## Picking a crystal by its maximum zone-centre phonon frequency without LO shift among crystals that contain fluorine

The goal: among 14 crystals that contain fluorine, find a maximum zone-centre phonon frequency without LO shift of 241.5 cm⁻¹. Within 20.0 cm⁻¹ is fine. The maximum zone-centre phonon frequency without LO shift comes from PBEsol, run in GPAW, candidate by candidate.

We already know the mean nearest-neighbour distance of each candidate from earlier calculations. Here they are.

| candidate | structure | mean nearest-neighbour distance (Å) |
|---|---|---|
| Ca2NF | P-3m1 | 2.4268 |
| CsPbF3 | cubic perovskite | 2.6011 |
| NaIF2 | R-3m | 2.1162 |
| K2GeF6 | Fm-3m | 2.0619 |
| CsTlF2 | P4/mmm | 2.8687 |
| Cs2InBiF6 | Fm-3m | 2.5197 |
| KVF3 | cubic perovskite | 2.2291 |
| PbClF | P4/nmm | 2.6983 |
| CsAgF2 | P4/mmm | 2.7132 |
| Na4H3F | P4/mmm | 2.3486 |
| CsKPdF6 | F-43m | 2.1821 |
| KAgF2 | P-3m1 | 2.5257 |
| PbF2 | fluorite | 2.5503 |
| BaCdAsF | P4/nmm | 2.7006 |

For crystals that contain fluorine, a larger mean nearest-neighbour distance mostly goes with a lower maximum zone-centre phonon frequency without LO shift. That is what earlier results show. So it guides our choice.

1. For CsPbF3, the maximum zone-centre phonon frequency without LO shift is 161.2 cm⁻¹. That's our starting point.
2. That's below the target. We go for a smaller mean nearest-neighbour distance: Cs2InBiF6, with 2.5197 Å. Result: 419.4 cm⁻¹.
3. From the last two points, a straight line gives a mean nearest-neighbour distance of roughly 2.5758 Å. PbF2 is closest among the rest, at 2.5503 Å. We get 248.4 cm⁻¹.

So this is the crystal we were looking for.